At which biaxial strain in the (111) plane does the in-plane stress of ZnS (zinc blende) reach -1.69 GPa, within 0.20 GPa? Calculations with PBEsol in ABINIT 10.8.3 are used to find out. The accessible settings are limited to -1, -0.5, +0.5 and +1 %.

The first run, at +1 %, gives 1.60 GPa.

So far the result is too high. It is known that more stretching needs more tensile stress. The search therefore moves to +0.5 %, which gives 0.73 GPa.

By a linear estimate from the two most recent runs, the target lies at about -0.89 %. At -1 %, the nearest available setting, the result is -1.65 GPa.

The search ends here, after three runs. The result is within the tolerance.